### Target lattice parameter a of GeSn (wurtzite) and the corresponding share of Ge replaced by Sb

A lattice parameter a of 4.4274 Å, within 0.0020 Å, was sought for GeSn (wurtzite) by varying the share of Ge replaced by Sb. All runs were performed with PBE in VASP. No settings other than 0, 5.56, 12.5 and 25 % can be used in the calculations.

The search was begun at 25 %, where 4.4618 Å was obtained. Since the first run, at the outermost setting, gave too high a value, only one direction was left open. Accordingly, 5.56 % was examined next, and 4.4274 Å was obtained. With this, the target was reached to within the tolerance after two runs in total.